The aim is to determine the pressure for which Pt3Sn (Cu3Au type) attains a bulk modulus of 268.2 GPa, within a tolerance of 5.0 GPa. The calculations are carried out in UPET with PET-OMAD-S. Calculations are available only at the following settings: 0, 3, 6, 9 and 12 GPa.

At 0 GPa, the initial calculation yields 205.2 GPa. At the extreme setting used first, the value was too low. This leaves only the settings on one side to be tried. The run at 3 GPa gives 215.0 GPa. Although the last step brought the value closer to the target, it was insufficient, and a run at 6 GPa, further along, follows. It yields 229.9 GPa. From the last two runs, a linear estimate puts the target at about 13.7 GPa. Of the settings available, 12 GPa lies closest, and there the result is 276.9 GPa. Since the target falls between the values obtained at 6 GPa and 12 GPa, an intermediate setting, 9 GPa, is tried next. The result is 252.2 GPa. The target of 268.2 GPa is not reached within the tolerance at any available setting. It falls between the values obtained at 9 GPa and 12 GPa, which are neighbours in the list of settings. The setting 12 GPa gives the nearest value, 276.9 GPa, and linear interpolation suggests about 10.9 GPa for the target.